**A search by maximum instantaneous d-shell moment among crystals that contain selenium**

Among 16 crystals that contain selenium, we look for one that reaches a maximum instantaneous d-shell moment of 2.3 μB, within 0.1 μB, calculating each candidate with PBEsol+DMFT in w2dynamics. PBEsol provides the relaxed crystal structures that these calculations start from. DMFT describes the paramagnet at 600 K. Earlier calculations provide the following values of the maximum lasting d-shell moment for the candidates.

| candidate | max. lasting moment of a d shell (μB) |
|---|---|
| MoSe2 (Pa-3) | 1.67 |
| NiSe (rock salt) | 0.18 |
| Ba2TiMnSe6 (P-3m1) | 2.97 |
| SrMnSeO6 (P312) | 2.94 |
| FeRh2Se4 (P-1) | 1.34 |
| NiAg2GeSe4 (Pmn2_1) | 0.45 |
| CoAg2GeSe4 (Pmn2_1) | 2.76 |
| Fe4SeS5 (C2) | 0.25 |
| Fe4Se3S3 (R32) | 0.51 |
| BaNiSe3 (P6_3/mmc) | 0.14 |
| TaVSe5 (P-1) | 0.88 |
| MnIn2AgSeS3 (Cm) | 4.13 |
| FeCu3Se4 (P-43m) | 2.35 |
| Fe2Se3 (R-3c) | 0.35 |
| PdPtSe4 (P2_1/c) | 0.06 |
| Cr3Se4 (P-1) | 3.35 |

Earlier results for crystals that contain selenium guide the search. In these crystals, the maximum instantaneous d-shell moment is mostly larger when the maximum lasting d-shell moment is larger.

For FeCu3Se4, the first candidate, the calculated maximum instantaneous d-shell moment is 2.7 μB. Too high, so we pick a crystal with a smaller maximum lasting d-shell moment, namely MoSe2 at 1.67 μB. It yields 2.3 μB. That matches the target of 2.3 μB, and the search stops after two runs.